The aim is to find, among 9 crystals of space group Cmmm, one with a Debye temperature of 520.55 K (tolerance 10.00 K). Each candidate is calculated in turn with PBEsol in VASP.

Candidates with their known mean atomic mass:

| candidate | mean atomic mass (u) |
|---|---|
| Hf2SiGeO8 | 48.8 |
| ZrHf3N4 | 85.3 |
| In3Ni2Cu | 87.6 |
| Al3In | 48.9 |
| In3Ni2Ag | 95.0 |
| Al3Sn | 49.9 |
| Al3Ni5 | 46.8 |
| Si2GeSnO8 | 31.3 |
| In3Ni2Au | 109.8 |

In crystals of space group Cmmm, the mean atomic mass and Debye temperature have mostly moved in opposite directions in earlier results: a higher mean atomic mass, a lower Debye temperature. That is used to pick the next candidate.

The first run, for In3Ni2Ag, gives 281.87 K. The result is too low. Al3Sn, whose mean atomic mass is 49.9 u and so lower, gives 197.20 K. The result for Al3Sn moved away from the target, against the rule of thumb, so mean atomic mass is not the only factor. Since the value is too low, a lower mean atomic mass is needed. Si2GeSnO8, with 31.3 u, gives 801.56 K. Fitting a line through the last two results gives a mean atomic mass of roughly 39.9 u. Of the remaining crystals, Al3Ni5 comes closest with 46.8 u, and gives 515.24 K. This crystal meets the target within the tolerance. Total: four runs.